This search uses PBEsol in GPAW to find out at which biaxial strain in the (0001) plane the strain normal to the plane of Cu2AgSn (P-6m2) comes to −0.6 %, within 0.1 %. Runs can be done only at -1.6, -0.8, +0.8 and +1.6 %, and at no other settings.

The first run, at −1.6 %, gives 1.5 %. −0.8 % comes next, because the value is too high and a crystal that is stretched in a plane usually gets thinner across it. This run gives 0.7 %. A linear estimate from the last two runs points to about +0.50 %. The closest setting we can use is +0.8 %, and it gives −0.6 %. That is within tolerance of the target, so the search stops here after three runs.